**A search for a wanted bulk modulus among crystals that contain silicon**

This search covers 9 crystals that contain silicon. The target bulk modulus is 44.46 GPa, with a tolerance of 7.00 GPa. One candidate at a time is calculated with r2SCAN+D3(BJ), using the unnamed code.

Earlier calculations give the volume per atom of each candidate. The table lists them.

| candidate | structure | volume per atom (Å³) |
|---|---|---|
| ScSiSe3 | P-31m | 24.256 |
| Mg2TiSiO6 | R3 | 9.358 |
| MoSiSn | P3_212 | 16.172 |
| ScSiS3 | P-31m | 21.210 |
| TiCd2SiO6 | Fm-3m | 10.053 |
| SiO2 | CdI2 type | 9.342 |
| ScSiTe3 | P-31m | 30.485 |
| SiS2 | CdI2 type | 18.109 |
| SiSe2 | CdI2 type | 21.501 |

We use a rule from earlier results for crystals that contain silicon. In these crystals, the bulk modulus mostly falls as the volume per atom rises. So a larger volume per atom points to a lower bulk modulus.

The first candidate is MoSiSn. Its bulk modulus comes out at 174.15 GPa. Since the result is too high, the next candidate has a larger volume per atom. It is ScSiTe3, whose volume per atom is 30.485 Å³. The calculation gives 25.74 GPa. This is below the target. A smaller volume per atom should help. ScSiSe3 has a volume per atom of 24.256 Å³, and its result is 31.42 GPa. Since the result is too low, the next candidate has a smaller volume per atom. It is SiSe2, whose volume per atom is 21.501 Å³. The calculation gives 40.85 GPa. The value meets the target of 44.46 GPa. The search ends with this crystal.